Using vdW-DF-cx in SIESTA, we calculate the mean nearest-neighbour distance of 13 crystals of space group R3m one by one until a value of 2.56 Å, within 0.02 Å, is found.

The table below lists the known mean atomic mass of every candidate.

| candidate | mean atomic mass (u) |
|---|---|
| WSe2 | 113.9 |
| GaIn3Sb2As2 | 100.9 |
| Hg5SeS4 | 121.0 |
| In4SbAs2P | 95.2 |
| In2SbN | 91.4 |
| ZnCdSe2 | 83.9 |
| SiSn3C | 79.2 |
| AlAgSe2 | 73.2 |
| AlAuBrN | 79.5 |
| Hg2PI | 139.8 |
| Zn5Cd2O7 | 47.4 |
| AlAuNCl | 68.4 |
| Al4SbAs2P | 51.3 |

Among crystals of space group R3m, a higher mean atomic mass has mostly gone together with a larger mean nearest-neighbour distance in earlier results, and the choice of candidates is guided by this.

Starting with AlAuNCl, we obtain a mean nearest-neighbour distance of 2.11 Å. The value falls short of the target, so we turn to a higher mean atomic mass and calculate WSe2 (113.9 u), which yields 2.56 Å. No further crystals need to be examined, since this one meets the target within the tolerance.